We looked for a crystal with a band gap of 1.21 eV, give or take 0.05 eV, among 8 crystals of space group R3m. Candidates were calculated one by one with PBE+D3(BJ) in Quantum ESPRESSO 7.5. The structures used here come from an earlier relaxation with LDA.

The candidates and their known values of mean atomic mass are listed below.

| candidate | mean atomic mass (u) |
|---|---|
| Ga2GeTe | 84.9 |
| Rb2In2Br3F3 | 69.7 |
| Ga2AsP | 61.3 |
| Ga4InP5 | 54.9 |
| AlIn3As3P | 78.4 |
| Ga4InN5 | 46.4 |
| Zn2Cd2TeSe3 | 90.0 |
| Ga4InAs5 | 76.8 |

In earlier results for crystals of space group R3m, the ones with a higher mean atomic mass have mostly had a smaller band gap. We use this to pick the next candidate. First up is AlIn3As3P. Its band gap comes out at 0.44 eV. The result is below the target, so the next candidate should have a lower mean atomic mass. Ga2AsP, with 61.3 u, comes out at 1.20 eV. That matches the target of 1.21 eV, so the search ends here.